Calculations with PBEsol in VASP are used to find the pressure that gives Zr2Ti2NbN5 (Immm) a lattice parameter c of 15.2669 Å, with a tolerance of 0.0100 Å. Runs are available at 0, 4, 8 and 16 GPa and at no intermediate or further settings.

At 0 GPa, the first calculation gives 15.5186 Å. The result so far is too high. Since pressure usually shortens the lattice parameters, the next run used 4 GPa, which gave 15.4492 Å. A linear estimate from the last two results gives about 14.5 GPa. The closest setting that can be used is 16 GPa, and it gives 15.2697 Å. This is sufficiently close to the target of 15.2669 Å, so the search ends after three runs.